**Finding the biaxial strain in the (001) plane that gives Cu5AgSn2 (Pmm2) a chosen strain normal to the plane**

This section searches for the biaxial strain in the (001) plane that gives Cu5AgSn2 (Pmm2) a strain normal to the plane of 2.22 %, within 0.20 %, using PET-OMAD-S in UPET. Runs are limited to -1.6, -0.8, +0.8 and +1.6 %, and no other setting can be chosen.

At +1.6 %, the first calculation gives -2.05 %.
So far the result is too low, and a crystal that is stretched in a plane usually gets thinner across it. The search therefore moves to -0.8 %, on the side that corrects this, and obtains 1.08 %.
The linear estimate from the last two runs is about -1.67 %, so the next run is at -1.6 %, the nearest available setting. It gives 2.28 %.
That is close enough to 2.22 % to fall within the tolerance, and the search stops after three runs.